Which of these 10 crystals that contain phosphorus reaches a minimum direct gap of 0.617 eV, to within 0.090 eV? To find out, we run revPBE+D3(BJ) calculations in GPAW, one crystal after another.

To guide the choice, here is the known mean atomic mass of each candidate.

```json
[
  {"candidate": "Ga2AsP", "structure": "Pmn2_1", "mean atomic mass (u)": 61.3},
  {"candidate": "InP", "structure": "wurtzite", "mean atomic mass (u)": 72.9},
  {"candidate": "K4CdP2", "structure": "R-3m", "mean atomic mass (u)": 47.2},
  {"candidate": "AlP", "structure": "wurtzite", "mean atomic mass (u)": 29.0},
  {"candidate": "AlInSbP", "structure": "Pmm2", "mean atomic mass (u)": 73.6},
  {"candidate": "GaP", "structure": "wurtzite", "mean atomic mass (u)": 50.3},
  {"candidate": "BP", "structure": "wurtzite", "mean atomic mass (u)": 20.9},
  {"candidate": "ZnSnAsP", "structure": "Pmm2", "mean atomic mass (u)": 72.5},
  {"candidate": "Al2GaP3", "structure": "P3m1", "mean atomic mass (u)": 36.1},
  {"candidate": "In2AsP", "structure": "P-4m2", "mean atomic mass (u)": 83.9}
]
```

Among crystals that contain phosphorus, a higher mean atomic mass has mostly gone with a smaller minimum direct gap in earlier results, and the search uses this to choose candidates.

For AlP, the first candidate, we get 2.567 eV. That is too high, so we move to a crystal with a higher mean atomic mass: InP, at 72.9 u. It gives 0.859 eV. From the last two results, a linear estimate gives a mean atomic mass of about 79.1 u. In2AsP, at 83.9 u, is the closest remaining candidate, and the calculation gives 0.288 eV. A linear estimate from the last two results points to a mean atomic mass of roughly 77.6 u. We take AlInSbP, at 73.6 u the nearest one left, and obtain 0.422 eV. Summary of the search: the results so far, together with the rule that steered it, place the wanted mean atomic mass between 72.9 u and 73.6 u. None of the candidates left untried falls within those bounds, so the search ends with no match. The closest value came from AlInSbP, at 0.422 eV.